### A screen of crystals of space group P4_2/mmc that contain oxygen for a chosen maximum zone-centre phonon frequency without LO shift

The target is a maximum zone-centre phonon frequency without LO shift of 583 cm⁻¹, within 6 cm⁻¹, and the candidates are 8 crystals of space group P4_2/mmc that contain oxygen. Calculations with PBEsol in SIESTA are run for one candidate after another. Earlier calculations provide the mean nearest-neighbour distance for every candidate, as shown in the following table.

| candidate | mean nearest-neighbour distance (Å) |
|---|---|
| NaO | 2.11 |
| AgO | 2.13 |
| NiO | 1.87 |
| PtO | 2.04 |
| PdO | 2.02 |
| MnO | 1.94 |
| CuO | 1.93 |
| CoO | 1.86 |

Among crystals of space group P4_2/mmc that contain oxygen, a larger mean nearest-neighbour distance has mostly gone with a lower maximum zone-centre phonon frequency without LO shift in earlier results. This trend guides the choice of candidates. For the first candidate, CoO, the calculation gives 611 cm⁻¹. Since the value is too high, a candidate with a larger mean nearest-neighbour distance is chosen next. This is NiO, whose mean nearest-neighbour distance is 1.87 Å, and its result is 665 cm⁻¹. Contrary to the rule of thumb, NiO lies further from the target than the previous candidate. This shows that the mean nearest-neighbour distance is not the only factor, and the search goes on. Since the value is too high, a candidate with a larger mean nearest-neighbour distance is chosen next. This is MnO, whose mean nearest-neighbour distance is 1.94 Å, and its result is 582 cm⁻¹. The search is complete after three runs, because this crystal matches the target within the tolerance.